The volume per atom of CaMgC2O6 (R-3) should reach 10.23 Å³, within 0.05 Å³. The pressure needed for this is found by PBEsol calculations in Quantum ESPRESSO. The available settings are limited to 0, 4, 8 and 12 GPa.

A first run at 0 GPa gives 10.63 Å³.

The result so far is too high. The search continues on the side indicated by the fact that pressure lowers the volume per atom, with 4 GPa giving 10.21 Å³.

This satisfies the target within tolerance, and the search ends.